Using VASP with PBEsol, we search for the pressure giving AlAgAs2P2 (C2) a lattice parameter c of 7.0482 Å, within 0.0070 Å. Only the settings 0, 0.5, 1 and 1.5 GPa are available for runs.

At 0 GPa, the first result is 7.1957 Å. It is known that pressure usually shortens the lattice parameters. As the current value is too high, the search moves to 1 GPa and obtains 7.1015 Å.

From a straight line through the two latest results, the target should lie near 1.57 GPa. The closest setting, 1.5 GPa, gives 7.0528 Å. This lies within the tolerance of the target, so the search ends after three runs.